The exercise asked at which strain along [001] under uniaxial stress the volume per atom of TaVRe (Imma) reached 15.412 Å³, within 0.005 Å³. Calculations with PBEsol in VASP 6.6.1 were used to answer it. The available settings were -1, 0, +1 and +2 %, and no calculations were made between or beyond them.

Starting at 0 %, we found 15.339 Å³. The result so far was too low. Since stretching a crystal usually gives it more volume, the next run used +1 %, which gave 15.374 Å³.

The linear estimate from the last two runs was about +2.1 %. The closest setting available was +2 %, and it gave 15.412 Å³. The value was within the tolerance of the target, which ended the search.

The following table summarises the runs in the order in which they were done.

| strain (%) | volume per atom (Å³) |
|---|---|
| 0 | 15.339 |
| 1 | 15.374 |
| 2 | 15.412 |